**Screening crystals that contain phosphorus for a target maximum zone-centre phonon frequency without LO shift**

Task: find which of 10 crystals that contain phosphorus has a maximum zone-centre phonon frequency without LO shift of 354 cm⁻¹, within 7 cm⁻¹. The maximum zone-centre phonon frequency without LO shift is calculated for one candidate at a time with PBE+D3(BJ) in GPAW.

From earlier calculations, the candidates have the following values of volume per atom:

| candidate | structure | volume per atom (Å³) |
|---|---|---|
| InP | zinc blende | 25.5 |
| AsPSe3 | C2/m | 21.7 |
| GaP | R-3m | 20.7 |
| Ge2P2Te | P-3m1 | 22.6 |
| Zn2PI | P3m1 | 25.2 |
| GaInAsP | P3m1 | 24.3 |
| AsPTe3 | C2/m | 26.0 |
| In2AsP | P3m1 | 26.9 |
| BP | zinc blende | 11.5 |
| SbAsP2 | P1 | 21.3 |

Among crystals that contain phosphorus, earlier results show that a larger volume per atom mostly goes with a lower maximum zone-centre phonon frequency without LO shift. This guides the choice of candidates.

The first candidate is GaP, with a maximum zone-centre phonon frequency without LO shift of 467 cm⁻¹. To lower the result, GaInAsP is tried, with a larger volume per atom of 24.3 Å³. It gives 346 cm⁻¹. Next, with a smaller volume per atom: Ge2P2Te (22.6 Å³), giving 357 cm⁻¹. The crystal therefore meets the target 354 cm⁻¹, which completes the search.